We searched for the biaxial strain in its plane that brought the maximum zone-centre phonon frequency without LO shift of CaH2O2 (single layer) to 3818.57 cm⁻¹, to within 0.90 cm⁻¹, using MACE-MPA-0 calculations in MACE 0.3.16. Only a fixed set of settings was available for the simulations: 0, +0.75, +1.5 and +3 %.

The initial run was made at +3 % and gave 3805.51 cm⁻¹.

Since the first run, at one end of the settings, had landed too low, the remaining candidates all lay on one side of it. The calculation at +1.5 % followed and returned 3813.94 cm⁻¹.

The last two runs, joined by a straight line, pointed to roughly +0.68 %. At +0.75 %, the closest setting on offer, the result was 3818.27 cm⁻¹.

The value was within the tolerance of the target, which ended the search after three runs.